The task is to find the biaxial strain in the (001) plane that brings the density of LaScO3 (Pnma) to 6.02 g/cm³. A deviation of up to 0.01 g/cm³ is accepted. We use PBEsol in VASP 6.6.1. The available settings are -2, -1, 0, +1 and +2 %. No others can be used.

First, a run at 0 %. It gives 5.88 g/cm³. The current result is too low. Because stretching a crystal usually lowers its density, the search turned to -2 %, which gave 6.02 g/cm³. This is close enough to the target of 6.02 g/cm³. The search stops here.